I search 11 crystals that contain nitrogen for a band gap of 1.5 eV, within 0.1 eV. Each candidate gets its own HSEsol calculation in VASP. These values use structures that I first relax with r2SCAN.

For each candidate, the mean atomic mass is already known. The table gives it.

```json
[
  {"candidate": "In2PN", "structure": "P3m1", "mean atomic mass (u)": 68.7},
  {"candidate": "La2AsN", "structure": "Fd-3m", "mean atomic mass (u)": 91.7},
  {"candidate": "Sc3AlInN5", "structure": "R3m", "mean atomic mass (u)": 34.7},
  {"candidate": "AlBN2", "structure": "P3m1", "mean atomic mass (u)": 16.5},
  {"candidate": "ZrHfCrN3", "structure": "P3m1", "mean atomic mass (u)": 60.6},
  {"candidate": "ScAl2InN4", "structure": "P4mm", "mean atomic mass (u)": 33.7},
  {"candidate": "InN", "structure": "rock salt", "mean atomic mass (u)": 64.4},
  {"candidate": "YSc3AlN5", "structure": "Cm", "mean atomic mass (u)": 32.1},
  {"candidate": "Sc5InN6", "structure": "P2/m", "mean atomic mass (u)": 35.3},
  {"candidate": "In2AsN", "structure": "P-4m2", "mean atomic mass (u)": 79.6},
  {"candidate": "InN", "structure": "wurtzite", "mean atomic mass (u)": 64.4}
]
```

For crystals that contain nitrogen, earlier results show the band gap mostly falling as the mean atomic mass rises. I use this to pick the next candidate.

For ScAl2InN4, the first candidate, the band gap comes out at 1.7 eV. That is too high, so I take a crystal with a higher mean atomic mass next: Sc3AlInN5, whose mean atomic mass is 34.7 u. It gives 1.9 eV. The result for Sc3AlInN5 moves away from the target, against the rule of thumb, so the mean atomic mass is not all that counts. Since the result lies above the target, I pick Sc5InN6, whose mean atomic mass is higher at 35.3 u. It gives 1.5 eV. That is within the tolerance, so this is the crystal the search was for.